**Search over pressure for a given volume per atom of La2ZnNiS6 (R-3)**

For La2ZnNiS6 (R-3), we look for the pressure at which the volume per atom equals 19.735 Å³ within a tolerance of 0.050 Å³. The answer is found by running PBE calculations in VASP at several settings. Calculations in this data set can be run only at 0, 1, 2 and 4 GPa, and no intermediate settings are available.

Starting at 4 GPa, the value obtained is 19.097 Å³. The result up to here was too low. Given that pressure lowers the volume per atom, the appropriate next setting was 2 GPa, and it gave 19.521 Å³.

Drawing a straight line through the two most recent results puts the target at about 1.0 GPa. The closest setting that can be used is 1 GPa, which gives 19.756 Å³. This meets the target of 19.735 Å³ within the tolerance, and the search stopped after three runs in total.